The question is which of 10 crystals of space group Cmmm has a bulk modulus of 55 GPa, within 5 GPa. The bulk modulus is calculated with MACE-MPA-0 in MACE 0.3.16, one candidate at a time. The volume per atom of every candidate is available from previous calculations, listed below.

| candidate | volume per atom (Å³) |
|---|---|
| ZrHf3N4 | 11.796 |
| Hf3TiSi4 | 18.254 |
| LiZr2InNi | 18.658 |
| ZrHfCo4Ge4 | 14.616 |
| Mn3Ni4Pd | 12.645 |
| AlGaFe4B4 | 8.817 |
| NbCo2Mo | 13.653 |
| TaMoO4 | 12.458 |
| K3TaSb2O9 | 13.065 |
| Hf2Sn3O10 | 12.649 |

A rule of thumb from earlier work on crystals of space group Cmmm: where the volume per atom is larger, the bulk modulus is mostly lower. This guides the choice here. First up is ZrHfCo4Ge4, with a bulk modulus of 174 GPa. The result is above the target, so I moved to a crystal with a larger volume per atom, namely LiZr2InNi (18.658 Å³). That gives 55 GPa. With 55 GPa, LiZr2InNi is close enough to 55 GPa. The search needed two runs.